Among 12 crystals of space group P6/mmm, we look for one whose density comes to 5.353 g/cm³, with a tolerance of 0.400 g/cm³. We compute the density candidate by candidate, using PBEsol in GPAW.

Each candidate comes with a known mean atomic mass, listed in the table below.

| candidate | mean atomic mass (u) |
|---|---|
| SrTiRu6Si4 | 71.19 |
| AuC6 | 38.43 |
| InCu2 | 80.64 |
| CuSn | 91.13 |
| YAl3Ni2 | 47.87 |
| CaLi5 | 12.46 |
| LaGe2 | 94.72 |
| YAl2Ru3 | 74.35 |
| NaCdC12 | 19.97 |
| LuYIr6B4 | 121.70 |
| LuCo4B | 70.25 |
| ZrPt6Si6 | 110.02 |

Earlier results show a trend for crystals of space group P6/mmm. When their mean atomic mass is higher, their density is mostly higher as well, so I let this guide the choice. Our first calculation treats NaCdC12 and gives a density of 2.592 g/cm³. The value falls short of the target. We therefore try YAl3Ni2, which has a higher mean atomic mass of 47.87 u, and obtain 5.118 g/cm³. The search stops here, after two runs, because this crystal meets the target closely enough.